Using PBEsol+DMFT in w2dynamics, we calculate the quasiparticle mass enhancement of 8 crystals of the CsCl type that contain ruthenium in sequence until one reaches 1.315 within 0.010. The crystal structures were relaxed beforehand with r2SCAN. The calculations assume a paramagnet at 600 K.

Previous calculations provide the following values of maximum instantaneous d-shell moment for the candidates:

| candidate | max. instantaneous moment of a d shell (μB) |
|---|---|
| RuSi | 1.400 |
| GaRu | 1.468 |
| AgRu | 1.697 |
| AlRu | 1.409 |
| VRu | 1.890 |
| RuGe | 1.444 |
| TiRu | 1.555 |
| PtRu | 1.667 |

For crystals of the CsCl type that contain ruthenium, a larger quasiparticle mass enhancement has mostly been found together with a larger maximum instantaneous d-shell moment, and the selection relies on this.

We start with GaRu, which gives 1.234.

This is too low, so a crystal with a larger maximum instantaneous d-shell moment follows: TiRu, with 1.555 μB. It gives 1.116.

Against expectation, the value for TiRu moved away from the target, showing that maximum instantaneous d-shell moment is not all that counts. Since the value lies below the target, we choose AgRu, a crystal with a larger maximum instantaneous d-shell moment (1.697 μB). It returns 1.505.

The last two results, joined by a straight line, point to a maximum instantaneous d-shell moment of roughly 1.628 μB. PtRu, with 1.667 μB, is nearest among those left and returns 1.317.

This crystal meets the target of 1.315 within the tolerance, so the search stops here.